For TiFe8Mo3 (P3m1), I searched for the share of Mo replaced by W that gives a density of 12.676 g/cm³ within 0.200 g/cm³, using LDA in VASP. The setting can only take the values 0, 33.3, 66.7 and 100 %.

I began at 66.7 % and got 11.616 g/cm³.

Too low. With a single point the direction is unknown, so a second run at 33.3 %: 10.565 g/cm³.

That step went the wrong way, so next is 100 %, on the other side: 12.660 g/cm³.

This meets the target within the tolerance. Total: three runs.